Which of 11 crystals that contain zirconium has a density of 6.950 g/cm³, within 0.100 g/cm³? We calculate the density for one candidate at a time, with SevenNet-l3i5 in SevenNet 0.13.0. We already know the mean atomic mass of all candidates. Here it is.

\begin{tabular}{lrr}
\hline
candidate & structure & mean atomic mass (u) \\
\hline
ZrNbC2 & P4/nmm & 52 \\
ZrGeO4 & P-42\_1m & 38 \\
Zr3HfO8 & Amm2 & 48 \\
ZrN & rock salt & 53 \\
ZrTiN2O & Cc & 37 \\
Zr2HfAlN4 & Pmm2 & 55 \\
Ca2ZrSnO6 & P4/mmm & 39 \\
Zr4Ti4Ag3Hg & I4mm & 90 \\
Zr6HfMoO16 & I222 & 45 \\
Zr4Cr3N7 & C2/m & 44 \\
ZrB2 & P6/mmm & 38 \\
\hline
\end{tabular}

The choice follows a trend seen in earlier results for crystals that contain zirconium. In these crystals, the density mostly rises with the mean atomic mass. A higher mean atomic mass usually means a higher density.

For Zr2HfAlN4, the first candidate, the density is 8.101 g/cm³.

To bring the value down, we need a lower mean atomic mass. Ca2ZrSnO6 has 39 u and gives 4.606 g/cm³.

That falls short. Next is ZrN, whose mean atomic mass is higher at 53 u. The calculation yields 7.113 g/cm³.

A linear estimate puts the ideal mean atomic mass at about 52 u. Among those left, ZrNbC2 is nearest with 52 u. It gives 7.007 g/cm³.

The result is within the tolerance of the target value. This crystal is the answer.